The strain along [100] under uniaxial stress is varied for Al2GaInO6 (Cm). The aim is a minimum direct gap of 2.246 eV, with a tolerance of 0.007 eV. VASP computes each run with PBE. The search is limited to the settings -1, -0.5, +0.5 and +1 %.

First run: at -0.5 %, the value is 2.346 eV.

The value is too high. With one run, the direction is unclear. We add a run at +1 %, with result 2.246 eV. 2.246 eV is close enough to 2.246 eV. The search ends at +1 %, after two runs.